The share of Ti replaced by Hf at which TiC (rock salt) attains a chosen volume per atom

Using Quantum ESPRESSO with PBEsol, we looked for the share of Ti replaced by Hf at which TiC (rock salt) attains a volume per atom of 12.2 Å³, accepting results within 0.1 Å³. Runs are available at 0, 33.3, 66.7 and 100 % and at no other settings.

A first run at 0 % returns 9.9 Å³.

Because the first run was already at a limit of the range and came out too low, the remaining choices all fall on one side. 33.3 % was next in line and produced 10.7 Å³.

The linear estimate based on the last two runs is about 96 %. Running at 100 %, the nearest setting on offer, gives 12.2 Å³.

This meets the target of 12.2 Å³ within the tolerance, which concludes the search.